The question is which of 12 crystals of space group R3 that contain oxygen has a longitudinal speed of sound of 7.21 km/s, within 0.20 km/s. We calculate the longitudinal speed of sound with SevenNet-l3i5 in SevenNet 0.13.0, one candidate at a time. Each candidate's volume per atom is already known from earlier calculations, and the table shows them.

```
candidate   volume per atom (Å³)
In2GeSnO6                   13.3
ScFeBi2O6                   13.4
HfTiInCuO6                  12.2
Mg2Zn3CdO6                  13.0
CaSc2TiO6                   12.2
HfZn2SiO6                   10.5
Al3InO6                      9.7
CaSc2ZrO6                   12.9
CaSc2HfO6                   12.7
AlFe3O6                     10.1
PbSb2O6                     15.2
ScTiBi2O6                   13.4
```

For crystals of space group R3 that contain oxygen, the volume per atom and the longitudinal speed of sound have mostly moved in opposite directions in earlier results: a larger volume per atom, a lower longitudinal speed of sound. That tells us where to look next.

For the first run we take ScFeBi2O6 and get 4.66 km/s. The value is below the target, so we move to HfZn2SiO6, with its smaller volume per atom of 10.5 Å³. It gives 5.08 km/s. Too low. We go to a smaller volume per atom and take Al3InO6, whose volume per atom is 9.7 Å³. That gives 8.29 km/s. A straight line through the last two results puts the target at a volume per atom of about 10.0 Å³. Of the crystals left, AlFe3O6 comes nearest with 10.1 Å³, and it gives 7.10 km/s. Since the result is within the tolerance of the target value, this is the crystal we wanted.